Problem: determine the biaxial strain in the (10-10) plane that gives Zn2BeS3 (P3m1) a density of 3.68 g/cm³ ± 0.01 g/cm³. Method: PBEsol, as run in VASP. The setting can take only the values 0, +1, +2 and +3 %, and each run uses one of these.

We begin at 0 %, which yields 3.72 g/cm³. The value so far is too high. Since stretching a crystal usually lowers its density, the next setting is +2 %, which gives 3.63 g/cm³. A linear estimate gives about +0.9 %. The next run uses the nearest available setting, +1 %, and yields 3.68 g/cm³. This agrees with the target of 3.68 g/cm³ to within the tolerance, which ends the search after three runs.